The search concerns 11 crystals of three elements, of which one with a quasiparticle mass enhancement of 1.05 (within 0.01) is wanted. Each quasiparticle mass enhancement is calculated separately with PBEsol+DMFT in w2dynamics. The geometries were taken from an earlier relaxation with r2SCAN+D3(BJ). The calculations assume a paramagnet at 600 K.

The table below lists the maximum lasting d-shell moment of the candidates as known from earlier calculations.

```
candidate,structure,max. lasting moment of a d shell (μB)
VSb2S6,R3,0.357
TiWS4,Cm,0.107
TaNbS4,Pm,0.254
VS6N2,R3,0.155
ZrTiTe4,P2/m,0.131
TiSeS,P6_3mc,0.037
Nb2SO3,Pm,0.141
TaMoS4,P-3m1,0.049
NiPt2Se6,R-3,0.187
NbBSe,R-3m,0.073
Ti4Te5S3,Cm,0.118
```

The choice is guided by earlier results for crystals of three elements, in which those with a larger maximum lasting d-shell moment mostly have a larger quasiparticle mass enhancement. The search starts with Nb2SO3, giving 1.10. Since the target has been exceeded, TaMoS4 is chosen for its smaller maximum lasting d-shell moment of 0.049 μB, and it gives 1.00. Linear estimation from the last two results gives a maximum lasting d-shell moment of about 0.095 μB. The nearest remaining candidate, TiWS4 (0.107 μB), is calculated and gives 1.04. With this result, the search is concluded. This crystal meets the target.